At what biaxial strain in its plane does the band gap of NbBiSe2S2 (single layer) reach 1.085 eV, within 0.040 eV? This is determined by calculations with GLLB-SC in GPAW. The crystal structures had been relaxed beforehand with a different method, PBEsol. The runs are restricted to the settings 0, +1.5, +3 and +4.5 %. Intermediate values cannot be computed.

The search begins at +1.5 %, with a result of 0.824 eV. The result falls short of the target. To find which way to go, a further run is made at +4.5 %, which gives 1.321 eV.

Drawing a straight line through the last two results places the target at about +3.1 %. The run is made at +3 %, the nearest setting, and gives 1.087 eV. This agrees with the target of 1.085 eV within the tolerance. The search stops.